# Target electronic permittivity of AlN (wurtzite): determination of the biaxial strain in the (10-10) plane

Calculations with LDA in Quantum ESPRESSO 7.5 determine the biaxial strain in the (10-10) plane at which the electronic permittivity of AlN (wurtzite) comes to 4.555, within 0.004. The crystal structures were relaxed beforehand with PBEsol. Runs can be performed at -1.6, -0.8, 0, +0.8 and +1.6 % and at no other setting.

First run: 0 %, with 4.530.

Too low, with no direction known from one run. A second run at -0.8 % gives 4.511.

The last two runs, joined by a straight line, reach the target at about +1.05 %. The run at +0.8 %, the nearest setting, yields 4.553.

The target 4.555 is met within the tolerance, which ends the search after three runs.